The biaxial strain in the (001) plane is adjusted until the maximum zone-centre phonon frequency without LO shift of Sc3In2N5 (I4/mmm) lies within 0.80 cm⁻¹ of 636.91 cm⁻¹. Each run uses PET-MAD-S 1.6 as implemented in UPET. Only the settings 0, +0.5, +1 and +1.5 % are accessible in the calculations.

The initial setting is 0 %. It gives 620.36 cm⁻¹. The first run was made at an extreme setting. Its result was too low. This left only the settings on one side as candidates. The next choice was +1 %, which gave 631.47 cm⁻¹.

A linear estimate puts the target at roughly +1.49 %. The nearest setting, +1.5 %, gives 636.94 cm⁻¹. With this result, the target of 636.91 cm⁻¹ is met within the tolerance. The search is complete.